The aim is to find the pressure at which the change in volume per atom of Al3BN4 (Pm) reaches -0.90 %, within 0.10 %. This is determined by calculations with PET-OMat-S+D3(BJ) in UPET. Calculations are available only at the following settings: 2, 4, 6 and 8 GPa.

The first run, at 8 GPa, gives -3.30 %. The first run used the extreme setting at one end of the available range, and its value was already too low. Only settings on one side of it could therefore raise the value, and the next run used 6 GPa, which gave -2.53 %.

The linear estimate from the last two runs is about 1.8 GPa. The run is made at 2 GPa, the nearest available setting, and gives -0.89 %. This lies within the tolerance of the target value, and the search ends here.